The task is to find the strain along [010] under uniaxial stress at which LaInO3 (Pnma) has a band gap of 2.663 eV, within 0.004 eV. Each trial is a PBE calculation in Quantum ESPRESSO. The settings at which a run can be made are -1.5, -0.75, 0, +0.75 and +1.5 %, and none besides.

At -0.75 % the calculation gives 2.729 eV.

This is too high, and a single run cannot tell us which way to go, so a second run is made at +0.75 %. It gives 2.686 eV.

A linear estimate from the last two runs puts the target at roughly +1.55 %. The nearest setting we can use is +1.5 %, and there the result is 2.664 eV.

This lies within the tolerance, so we are finished after three runs.